A search through crystals of four elements for a wanted value of formation energy

Problem: among 12 crystals of four elements, find one with a formation energy within 0.1000 eV/atom of −1.7026 eV/atom. Method: LDA, in Quantum ESPRESSO 7.5, calculating one candidate after another. The table below lists the mean nearest-neighbour distance for each candidate, taken from earlier calculations.

\begin{tabular}{lrr}
\hline
candidate & structure & mean nearest-neighbour distance (Å) \\
\hline
Fe2NiPdPt2 & Cm & 2.59 \\
Sr2VMoO6 & P4/mmm & 2.06 \\
La2MgGeO6 & R-3 & 2.00 \\
ZrHfSiC & P4/mmm & 2.48 \\
La2TiRuO6 & Fm-3m & 2.08 \\
KCu2BN2 & I4/mmm & 1.83 \\
ScAlInN3 & P3m1 & 2.15 \\
K2TaNbO6 & Fm-3m & 2.14 \\
GaIn2As2P & I-4m2 & 2.49 \\
CaZrCo5Ni5 & Cmm2 & 2.38 \\
TaSn2BiO6 & Fm-3m & 2.18 \\
Sr2ZrTiO6 & P4mm & 2.08 \\
\hline
\end{tabular}

For crystals of four elements, earlier results suggest that the formation energy tends to be higher when the mean nearest-neighbour distance is larger. We let this guide the search.

A calculation for Sr2ZrTiO6 comes first and yields −3.5818 eV/atom. This is too low, so we turn to a crystal with a larger mean nearest-neighbour distance: CaZrCo5Ni5, with 2.38 Å. It gives −0.0636 eV/atom. Drawing a straight line through the last two points, we expect the target near a mean nearest-neighbour distance of 2.24 Å. The closest remaining candidate is TaSn2BiO6, at 2.18 Å, which yields −1.7699 eV/atom. The result fits the target of −1.7026 eV/atom, so this is the crystal we wanted. In all, the search took three runs.